Target: a volume per atom of 25.679 Å³ for In2AsP (P-4m2), with a tolerance of 0.080 Å³. We vary the pressure and calculate each case with PBEsol in CP2K. The settings we can actually compute are 0, 1, 2 and 4 GPa, and no others.

At 0 GPa the result is 27.307 Å³.
The value so far is too high. Since pressure lowers the volume per atom, the next setting to try is 1 GPa, and it gives 26.853 Å³.
The linear estimate from the last two runs is about 3.6 GPa. The nearest setting we can use is 4 GPa: 25.725 Å³.
This is close enough to 25.679 Å³, within the tolerance. The search ends after three runs.

All the runs so far appear below, from first to last.

| pressure (GPa) | volume per atom (Å³) |
|---|---|
| 0 | 27.307 |
| 1 | 26.853 |
| 4 | 25.725 |